The question here is which of 14 films that contain silicon has a minimum direct gap of 2.380 eV, within 0.100 eV. We calculate the minimum direct gap one candidate at a time with r2SCAN in VASP 6.6.1. Each candidate's mean nearest-neighbour distance is already known from earlier calculations, and the table collects them:

<table>
<tr><th>candidate</th><th>crystal structure</th><th>film</th><th>mean nearest-neighbour distance (Å)</th></tr>
<tr><td>Si4C(11-20)</td><td>R3m</td><td>3.5 Å</td><td>2.0189</td></tr>
<tr><td>ZrSiC2(10-10)</td><td>P6_3mc</td><td>8.5 Å</td><td>1.9211</td></tr>
<tr><td>CdSiSbN(11-20)</td><td>P3m1</td><td>9.8 Å</td><td>2.0298</td></tr>
<tr><td>Si4SnC(100)</td><td>Imm2</td><td>3.6 Å</td><td>2.0832</td></tr>
<tr><td>Si2GeN4(010)</td><td>P2_1/m</td><td>5.9 Å</td><td>1.6830</td></tr>
<tr><td>SiO2(001)</td><td>P4_12_12</td><td>7.1 Å</td><td>1.5752</td></tr>
<tr><td>ZnSi2SnO6(001)</td><td>C2/c</td><td>10.2 Å</td><td>1.6870</td></tr>
<tr><td>Si3N4(0001)</td><td>P6_3/m</td><td>5.9 Å</td><td>1.6548</td></tr>
<tr><td>LiInSi2O6(001)</td><td>C2/c</td><td>5.1 Å</td><td>1.6815</td></tr>
<tr><td>TiSi3C4(11-20)</td><td>P3m1</td><td>6.3 Å</td><td>1.8300</td></tr>
<tr><td>CuSi2N3(110)</td><td>Cmc2_1</td><td>14.2 Å</td><td>1.7411</td></tr>
<tr><td>SiGeO4(100)</td><td>Cmmm</td><td>6.1 Å</td><td>1.7384</td></tr>
<tr><td>LiSi2N3(110)</td><td>Cmc2_1</td><td>13.8 Å</td><td>1.7452</td></tr>
<tr><td>Si3Br(111)</td><td>–</td><td>9 Å, H-capped, Br at the surface</td><td>2.2892</td></tr>
</table>

Earlier results for films that contain silicon show that those with a larger mean nearest-neighbour distance mostly have a smaller minimum direct gap, and we use this to guide the choice.

Our first choice is SiGeO4(100), and we get 4.037 eV.

The result exceeds the target, so a larger mean nearest-neighbour distance is needed. CdSiSbN(11-20) has 2.0298 Å and gives 0.978 eV.

A straight line through the last two results puts the target at a mean nearest-neighbour distance of about 1.8962 Å. Of the crystals left, ZrSiC2(10-10) comes closest with 1.9211 Å, and it gives 0.555 eV.

ZrSiC2(10-10) doesn't follow the rule of thumb, since its result lies further from the target. So there is more to it than the mean nearest-neighbour distance. With the value below the target, CuSi2N3(110) is tried next for its smaller mean nearest-neighbour distance of 1.7411 Å. The result is 2.344 eV.

That matches the target of 2.380 eV, and we can stop after four runs.